The strain along [001] under uniaxial stress is adjusted until the band gap of YSc2InN4 (I-4m2) lies within 0.01 eV of 0.54 eV. Each run uses PBEsol as implemented in VASP. The calculations are available only at the following settings: -3, -2, -1 and 0 %.

Starting at 0 %, the calculation returns 0.67 eV. The first run was made at an extreme setting. Its result was too high. This left only the settings on one side as candidates. The next choice was -2 %, which gave 0.60 eV. A linear estimate from the last two results points to about -3.7 %. The run at -3 %, the closest available setting, gives 0.54 eV. The result meets the target of 0.54 eV within the tolerance. No further run is needed, and the search ends after three runs.